### Setting the density of Mn5Pt2Re (P4/mmm) by biaxial strain in the (001) plane

At which biaxial strain in the (001) plane does the density of Mn5Pt2Re (P4/mmm) reach 13.64 g/cm³, within 0.05 g/cm³? PBE calculations in VASP 6.6.1 answer this. Calculations are available only at -3, -1.5, 0, +1.5 and +3 %.

The first run, at 0 %, gives 13.48 g/cm³.

It is known that stretching a crystal usually lowers its density. The value so far is too low, so the search continues with -1.5 %, which yields 13.73 g/cm³.

No setting meets the tolerance. The results for -1.5 % and 0 % bracket the target of 13.64 g/cm³, but neither lies within tolerance. The closest is -1.5 %, at 13.73 g/cm³. A straight line between the two results reaches 13.64 g/cm³ at about -1.0 %.